A target minimum direct gap among sheets that contain tin

We look for a crystal among 12 sheets that contain tin whose minimum direct gap is 0.682 eV, to within 0.100 eV. Candidates are calculated one by one with rev-vdW-DF2 in Quantum ESPRESSO. Earlier calculations provide the mean nearest-neighbour distance for all candidates. They are collected here.

| candidate | form | mean nearest-neighbour distance (Å) |
|---|---|---|
| InSnBiTe4 | single layer | 3.0501 |
| SnBiSbS4 | single layer | 2.7838 |
| ZrSn3S8 | single layer | 2.5783 |
| ZrSnS4 | single layer | 2.5662 |
| BaSnF4 | 2 layers | 2.3416 |
| GeSn2Se6 | 2 layers | 2.6263 |
| BaSn2PbF8 | single layer | 2.2325 |
| PtSn2S6 | single layer | 2.4759 |
| GeSnSe2S2 | single layer | 2.5365 |
| SnSeS | parallel, Se over S | 2.6446 |
| PtSnS4 | single layer | 2.4351 |
| ZrSn2Se6 | 2 layers | 2.7141 |

We rely on a trend seen in earlier results for sheets that contain tin. Those with a larger mean nearest-neighbour distance mostly have a smaller minimum direct gap. The search begins with SnBiSbS4, and the result is 0.944 eV. The result lies above the target, so the search moves to a larger mean nearest-neighbour distance. InSnBiTe4, at 3.0501 Å, gives 0.657 eV. This is the crystal we were looking for, and the search ends here.